Question: which of 15 crystals of space group P6_3/mmc has a refractive index of 2.183, within 0.060? Method: PBEsol in Quantum ESPRESSO 7.5, one candidate per run.

Earlier calculations provide these values of the band gap:

| candidate | band gap (eV) |
|---|---|
| YAlO3 | 3.61 |
| NaO | 1.79 |
| AgBiO2 | 0.59 |
| WN2 | 1.27 |
| Rb2S | 2.06 |
| YCuO2 | 2.66 |
| AlN | 3.34 |
| CsCl | 4.58 |
| LaSeF | 1.57 |
| KBr | 4.22 |
| GaCuO2 | 0.95 |
| RbBr | 4.11 |
| CuScO2 | 2.30 |
| CsInO2 | 2.20 |
| Li3Sb | 0.40 |

Earlier data on crystals of space group P6_3/mmc link the band gap to the refractive index. A larger band gap there mostly means a lower refractive index. This directs the search.

1. Starting with LaSeF gives 2.556.
2. The result is above the target. The next candidate should have a larger band gap. CuScO2, at 2.30 eV, gives 2.475.
3. Too high. AlN is chosen next for its larger band gap of 3.34 eV. The result is 2.167.

The crystal meets the target. No further candidates are needed.